For Ba3ZnP2S (P4/mmm), I searched for the pressure that sets its lattice parameter a to 4.539 Å, within 0.003 Å, using PBE+D3(BJ) in SIESTA. I could only run the calculations at 0, 0.5, 1 and 1.5 GPa, so the answer has to come from those settings.

I began with 0 GPa, which gives 4.592 Å. So far the value was too high. It is well established that pressure usually shortens the lattice parameters, so the next setting to try was 1 GPa, and it gave 4.555 Å. Fitting a straight line to the last two runs points to about 1.43 GPa. The nearest setting, 1.5 GPa, gives 4.537 Å. This falls within the tolerance, and I stopped there.